### Finding the biaxial strain in the (11-20) plane that gives ScAl2InO6 (R3) a target strain normal to the plane

We look for the biaxial strain in the (11-20) plane that brings the strain normal to the plane of ScAl2InO6 (R3) to -1.010 %, allowing a deviation of 0.100 %. Each run uses MACE-MPA-0 in MACE. Runs are possible at -2, -1, +1 and +2 % and at no other setting.

At +1 %, the first calculation gives -0.667 %.

The value so far is too high. Since a crystal that is stretched in a plane usually gets thinner across it, the next setting to try is +2 %, which gives -1.332 %.

The search ends without a match. The results for +1 % and +2 %, which sit next to each other among the available settings, lie on either side of -1.010 %, and neither is within the tolerance. The best of them is +2 % with -1.332 %. A straight line between them meets the target near +1.5 %.